### Searching films with (001) faces for a given ionisation energy

Which of these 10 films with (001) faces has an ionisation energy of 4.399 eV, within 0.080 eV? We find out by calculating one candidate after another with PBEsol in VASP 6.6.1. From earlier calculations, the band gap of each candidate is already known:

| candidate | crystal structure | film | band gap (eV) |
|---|---|---|---|
| PbSe(001) | rock salt | 6.1 Å | 1.122 |
| MgInBr3(001) | Pnma | 22.7 Å | 1.695 |
| KI(001) | rock salt | 10.5 Å | 3.982 |
| SnO2(001) | rutile | 8.0 Å | 0.543 |
| Bi2O3(001) | P-42_1c | 5.5 Å | 2.413 |
| Sr2PdO3(001) | Immm | 12.7 Å | 0.269 |
| BiPO4(001) | Cmcm | 10.8 Å | 3.871 |
| ScInO3(001) | C2/m | 13.1 Å | 2.791 |
| La2O3(001) | P-3m1 | 18.1 Å | 3.901 |
| Si(001) | diamond | 9.5 Å, H-capped | 1.171 |

In earlier results for films with (001) faces, band gap and ionisation energy mostly rise together: a larger band gap, a higher ionisation energy. That tells us where to look.

First candidate: La2O3(001). Its ionisation energy comes out at 5.529 eV.

Above target. Next is ScInO3(001), with a smaller band gap of 2.791 eV. Result: 6.494 eV.

ScInO3(001) went the wrong way, against the rule of thumb. The band gap does not decide everything. We continue. Since that is too high, we pick a crystal with a smaller band gap, namely Sr2PdO3(001) at 0.269 eV. It gives 2.799 eV.

On a straight line through the last two points, the target needs a band gap of roughly 1.361 eV. Nearest among those left: Si(001), at 1.171 eV. It gives 5.052 eV.

Linear estimate from the last two results: a band gap of about 0.910 eV. The closest remaining candidate is PbSe(001) (1.122 eV). Result: 4.381 eV.

That settles it. This crystal is the one looked for.